**CdTe (zinc blende): setting the minimum direct gap by thickness of a film with (110) faces**

This section looks for the thickness of a film with (110) faces that brings the minimum direct gap of CdTe (zinc blende) to 2.87 eV within 0.04 eV. Each run is a PBE0@PBE calculation in GPAW. Before running these calculations, we relaxed all structures with PBE. You can pick from 4.7, 7, 9.4 and 11.7 Å, and no other settings are possible for the runs.

At 11.7 Å, our first calculation gives 2.60 eV. The first run used the setting at one end of the range, and its result was too low. That leaves only the settings on one side, so the next run uses 9.4 Å, which gives 2.74 eV. We moved in the right direction but are not there yet. The next run, further on at 4.7 Å, gives 3.36 eV. The runs at 4.7 Å and 9.4 Å bracket the target. We go to 7 Å, between them, and get 2.85 eV. That is close enough to 2.87 eV, and the search ends after four runs.